# A search among crystals that contain zirconium for a given formation energy

The following question is considered: which of 10 crystals that contain zirconium has a formation energy of -0.86 eV/atom, within 0.10 eV/atom? The formation energy is obtained with PBEsol in Quantum ESPRESSO 7.5, one candidate after another. For each candidate, the mean nearest-neighbour distance has already been calculated. The values are given below.

| candidate | structure | mean nearest-neighbour distance (Å) |
|---|---|---|
| SrCaZr2O6 | Amm2 | 2.10 |
| Li2ZrTeO6 | R3 | 1.96 |
| ZrPt | CsCl type | 2.87 |
| Sr4ZrHf2TiO12 | P4/m | 2.13 |
| Zr2HfTiO8 | C2/m | 2.01 |
| Zr2SN2 | P6_3/mmc | 2.26 |
| Zr2TiIn | P4/mmm | 3.01 |
| ZrHfTi2O8 | P422 | 1.92 |
| ZrHfPd2Si4 | Pm | 2.50 |
| Zr2HfMoC2N2 | Cm | 2.23 |

Earlier results for crystals that contain zirconium show that those with a larger mean nearest-neighbour distance mostly have a higher formation energy. This is used to guide the choice of candidates.

1. For the first candidate, Zr2HfTiO8, the calculation gives -3.40 eV/atom.
2. This result is too low, so a crystal with a larger mean nearest-neighbour distance is taken next: ZrPt, with a mean nearest-neighbour distance of 2.87 Å. It gives -0.91 eV/atom.

After two runs, ZrPt is found to meet the target, with -0.91 eV/atom.